# Screening point defects in crystals that contain nitrogen by substitution energy

Search over 12 point defects in crystals that contain nitrogen for a substitution energy of 2.9 eV, within 0.2 eV. One MACE-MPA-0 calculation per candidate, run in MACE. The table lists the change in volume per atom of each candidate, taken from earlier calculations.

| candidate | crystal structure | defect | change in volume (%) |
|---|---|---|---|
| VFe2N3 | P3m1 | Mn-doped, cell of 24 atoms | -1.45 |
| Si2GeSn3N8 | Pm | B-doped, cell of 28 atoms | -0.39 |
| TiMo3N4 | P-6m2 | Bi-doped, cell of 32 atoms | 3.32 |
| Zr2NbN3 | P-3m1 | B-doped, cell of 24 atoms | 1.00 |
| Si3N4 | P6_3/m | C-doped, cell of 42 atoms | 0.78 |
| B6PN5 | Cm | C-doped, cell of 36 atoms | 1.21 |
| ScAl2GaN4 | Pm | O-doped, +3% biaxial strain in the (010) plane, cell of 32 atoms | 0.07 |
| Ge3N4 | Fd-3m | O-doped, cell of 28 atoms | 1.55 |
| ScTi3N4 | Pm-3m | Mg-doped, cell of 32 atoms | 0.41 |
| ScInN2 | Cm | Ge-doped, cell of 36 atoms | 3.19 |
| Sc2GaIn2N5 | R3m | S-doped, cell of 40 atoms | 3.17 |
| TaNbCN | P3m1 | Se-doped, cell of 36 atoms | 2.99 |

For point defects in crystals that contain nitrogen, earlier results link change in volume per atom and substitution energy: where the change in volume per atom is larger, the substitution energy is mostly higher as well. This sets the order of the search.

The search starts at O-doped ScAl2GaN4, which gives a substitution energy of -2.3 eV.

To bring the value up, Bi-doped TiMo3N4 is chosen for its larger change in volume per atom (3.32 %). Result: 5.1 eV.

Above target. Next is O-doped Ge3N4, with a smaller change in volume per atom of 1.55 %: -1.9 eV.

Linear estimate: target near change in volume per atom 2.76 %. Se-doped TaNbCN, at 2.99 %, is closest among those left and gives 2.9 eV.

This crystal matches the target within the tolerance, which ends the search after four runs.